Among 13 crystals that contain chlorine, we look for a minimum direct gap of 1.49 eV within 0.10 eV, running PBEsol calculations in VASP for one candidate at a time.

The candidates and their formation energies, known from earlier calculations, appear in the table.

```
candidate	structure	formation energy (eV/atom)
Ba10P5Br4Cl	R-3m	-1.629
KHCl2	I4/mcm	-1.323
Cs3RbIBrCl2	P4/mmm	-1.857
Mg3H2Cl4	I4/mmm	-1.200
Na4BrCl3	P4/mmm	-1.656
BaSrNCl	R3m	-1.451
Hg2Ge2N3Cl3	R3	-0.004
Cs3KIBrCl2	P4/mmm	-1.842
Cs3NaIBrCl2	P4/mmm	-1.744
LaYCl6	P-6	-2.413
Cs2Tl2Br3Cl3	Fmm2	-1.296
Cs3BrCl2	Immm	-1.971
KBr2Cl	P4/mmm	-1.082
```

The search relies on earlier results for crystals that contain chlorine, in which a higher formation energy mostly comes with a smaller minimum direct gap. Our first calculation, for Cs3RbIBrCl2, yields a minimum direct gap of 4.12 eV. We are above the target and move to a higher formation energy: KBr2Cl, at -1.082 eV/atom, yields 1.54 eV. This crystal meets the criterion, and the search closes.